Search among 12 crystals that contain nickel for one with a maximum zone-centre phonon frequency without LO shift of 271 cm⁻¹, with a tolerance of 7 cm⁻¹. The maximum zone-centre phonon frequency without LO shift of each candidate is calculated in turn, with r2SCAN in VASP. From earlier runs, the volume per atom of each candidate is as follows.

```
candidate              volume per atom (Å³)
NiPd3Si8 (Pm-3m)                       15.3
Hf2Ni (I4/mcm)                         17.6
SrNi2As2 (I4/mmm)                      18.1
CoNi (P4/mmm)                          10.6
ScNi2 (cubic Laves)                    13.4
NiSe (zinc blende)                     18.4
NiSi2 (fluorite)                       13.0
NiAs2 (Pa-3)                           15.8
CoNiTe2 (P-3m1)                        17.7
Al2NiRh (P4/mmm)                       12.5
InNiSb (half-Heusler)                  20.1
MgNiBi (half-Heusler)                  19.9
```

For crystals that contain nickel, past results show a larger volume per atom usually together with a lower maximum zone-centre phonon frequency without LO shift. Candidates are picked accordingly. The search starts with MgNiBi, whose maximum zone-centre phonon frequency without LO shift comes out at 227 cm⁻¹. Since this falls short, a candidate with a smaller volume per atom is chosen: SrNi2As2 (18.1 Å³), which returns 237 cm⁻¹. The linear estimate from the last two results is a volume per atom of about 12.0 Å³. Of the crystals left, Al2NiRh, at 12.5 Å³, is nearest, and it gives 411 cm⁻¹. A linear estimate from the last two results places the target near a volume per atom of 17.0 Å³. The closest remaining candidate is Hf2Ni (17.6 Å³), which gives 214 cm⁻¹. The two most recent results, joined by a straight line, point to a volume per atom of roughly 16.1 Å³. NiAs2, with 15.8 Å³, is the nearest remaining candidate, and its calculation gave 275 cm⁻¹. This is the crystal we were looking for, so the search stops here.